Among 10 crystals of space group P-3m1, I looked for one with a bulk modulus of 81 GPa (within 7 GPa), calculating the candidates one after another with LDA in SIESTA 5.4.2. Earlier calculations already give the mean nearest-neighbour distance for every candidate, as listed here:

```
candidate   mean nearest-neighbour distance (Å)
Sc2AlN3                                  2.1384
GeSn2Te2Se                               2.9744
PtSb2                                    2.6789
Ge2Bi2Se5                                2.8281
Pt2Bi2Te5                                2.8563
In2SeS                                   2.5838
Cd2HgF6                                  2.2956
SiGe                                     2.3909
PtPb2                                    2.7711
Sc2GaN3                                  2.1710
```

Among crystals of space group P-3m1, earlier results indicate that a larger mean nearest-neighbour distance usually goes with a lower bulk modulus. That trend is used to guide the search.

1. Starting with GeSn2Te2Se, the calculation gives 57 GPa.
2. Being too low, this calls for a candidate with a mean nearest-neighbour distance that is smaller. Pt2Bi2Te5, at 2.8563 Å, gives 70 GPa.
3. Following a linear estimate based on the last two results, a mean nearest-neighbour distance near 2.7564 Å should hit the target. Among the candidates left, PtPb2 (2.7711 Å) is nearest and gives 62 GPa.
4. This is a step away from the target for PtPb2, which the rule of thumb did not predict, so the mean nearest-neighbour distance is not the whole story. The search continues with the remaining candidates. As the result lies below the target, the search continues with PtSb2, where the mean nearest-neighbour distance is smaller at 2.6789 Å, and obtains 88 GPa.

This crystal fits the requirement, so no further candidates need to be checked.